**Share of Ga replaced by Al as a route to a target band gap in Ga8As7P (Cm)**

To find the share of Ga replaced by Al that brings the band gap of Ga8As7P (Cm) to 0.6 eV within 0.1 eV, runs with revPBE in GPAW are made at several settings. Runs could be performed at 0, 25, 62.5, 75 and 100 % and at no other settings.

Starting at 75 %, the value obtained is 1.4 eV. With the result too high and no direction yet known, a second run is made at 62.5 %, giving 1.2 eV. On a straight line through the two latest results, the target falls at about 25 %, and the run at 25 %, the nearest available setting, gives 0.5 eV. The result falls within the tolerance, which concluded the search.